Search among crystals of space group R3m for a specified band gap

This entry records the search for a crystal, among 11 crystals of space group R3m, with a band gap of 0.79 eV, within 0.10 eV. The band gap is calculated with r2SCAN in VASP, one candidate at a time. The calculations start from structures that had already been relaxed at the PBEsol level.

The mean atomic mass of each candidate is already known and is listed below.

```
candidate	mean atomic mass (u)
TiSi3O8	21.68
NiCu2Ag	73.41
CdSnSbP	95.96
LiGaSe2	58.65
Zr2HfTiO8	44.73
AlInBiP	95.44
AgHgBr2	117.07
Lu2NiPtSb2	141.21
Mg2Zn3Se2S3	49.89
Zn2AuPtGe2	111.34
Cd5Hg2S7	84.83
```

In earlier results for crystals of space group R3m, those with a higher mean atomic mass have, for the most part, a smaller band gap. The selection of candidates takes this into account.

Zn2AuPtGe2 is taken as the starting candidate, and its band gap is found to be 0.00 eV. This lies below the target. With its lower mean atomic mass of 95.44 u, AlInBiP is calculated next and gives 0.00 eV. Too low. The search turns to Cd5Hg2S7, whose mean atomic mass of 84.83 u is lower, and finds 0.81 eV. This lies within the tolerance around the target of 0.79 eV, so this crystal is the one sought. The search required three runs.